## Finding a wanted band gap among crystals that contain nitrogen

The search covers 9 crystals that contain nitrogen. The goal is a band gap of 0.989 eV within 0.090 eV, calculated for each candidate in turn with LAK in VASP 6.6.1. Before these calculations, another method, PBE, relaxed the structures. The table gives the mean atomic mass, already known, for every candidate.

```json
[
  {"candidate": "Ga3InN4", "structure": "P-6m2", "mean atomic mass (u)": 47.50},
  {"candidate": "GaN", "structure": "zinc blende", "mean atomic mass (u)": 41.87},
  {"candidate": "YScN2", "structure": "C2/m", "mean atomic mass (u)": 40.47},
  {"candidate": "TaRuN2", "structure": "P-6", "mean atomic mass (u)": 77.51},
  {"candidate": "ZrHf3N2", "structure": "Amm2", "mean atomic mass (u)": 109.12},
  {"candidate": "TaNbN2", "structure": "P3m1", "mean atomic mass (u)": 75.47},
  {"candidate": "AlIn3As2N2", "structure": "P3m1", "mean atomic mass (u)": 68.66},
  {"candidate": "AlGa5N6", "structure": "Cm", "mean atomic mass (u)": 38.30},
  {"candidate": "Zr4Mo2BN", "structure": "P-3m1", "mean atomic mass (u)": 72.70}
]
```

We pick candidates with a simple rule that holds for crystals that contain nitrogen: a higher mean atomic mass usually comes with a smaller band gap.

First you compute TaRuN2 and get 0.000 eV.

Since the value falls short of the target, Ga3InN4 comes next, with a lower mean atomic mass of 47.50 u. It gives 1.421 eV.

The result lies above the target. You move to a higher mean atomic mass and pick AlIn3As2N2 (68.66 u), which yields 0.000 eV.

The search ends here without a match. The results so far and the rule that guides the search place the mean atomic mass of the wanted crystal between 47.50 u and 68.66 u, but none of the untried candidates lies in that range. The closest result is that of Ga3InN4, at 1.421 eV.